### CoNiCuPt (Pmmm): biaxial strain in the (100) plane required for a given strain normal to the plane

At which biaxial strain in the (100) plane does the strain normal to the plane of CoNiCuPt (Pmmm) come to 1.0 %, within 0.2 %? This is determined by calculations with EAM in LAMMPS 22 Jul 2025. Runs can only be made at the following settings: -1.5, -0.75, +0.75 and +1.5 %.

Run 1 at +1.5 %: -2.2 %.

The result so far is too low, and a crystal that is stretched in a plane usually gets thinner across it. On that basis the search continues with -0.75 %, which returns 1.1 %. That meets the target of 1.0 % within the set tolerance, so no further runs are needed.